This section searches 8 crystals that contain tin for a maximum zone-centre phonon frequency without LO shift of 422.62 cm⁻¹, with a tolerance of 5.00 cm⁻¹. Each candidate is calculated in turn with PBE+D3(BJ) using VASP.

Earlier calculations provide the mean nearest-neighbour distance for all candidates. These values are collected below.

```
candidate	mean nearest-neighbour distance (Å)
SnS2 (Fd-3m)	2.580
Hf2PtSnS8 (P2/m)	2.479
ZrSnS4 (P2/m)	2.556
SnPbAs2 (R3m)	2.668
Li2AuSn (F-43m)	2.776
Ca6GeSnO2 (P4/mmm)	2.557
SnSeS (C2/m)	2.629
MgSn3O4 (Cm)	2.102
```

Among crystals that contain tin, a larger mean nearest-neighbour distance mostly goes with a smaller value of maximum zone-centre phonon frequency without LO shift, according to earlier results. The search makes use of this.

1. For SnS2, the first candidate, the calculation gives 316.04 cm⁻¹.
2. The result lies below the target. The search therefore moves to Hf2PtSnS8, whose mean nearest-neighbour distance is smaller at 2.479 Å, and obtains 335.27 cm⁻¹.
3. This result is too low, so the next candidate has a smaller mean nearest-neighbour distance: MgSn3O4, with 2.102 Å. It gives 565.06 cm⁻¹.

No untried candidate has a mean nearest-neighbour distance between 2.102 Å and 2.479 Å, which is the range that the guiding rule and the results so far indicate for the wanted crystal. The search therefore stops at this point. Its closest result was the value of 335.27 cm⁻¹ for Hf2PtSnS8.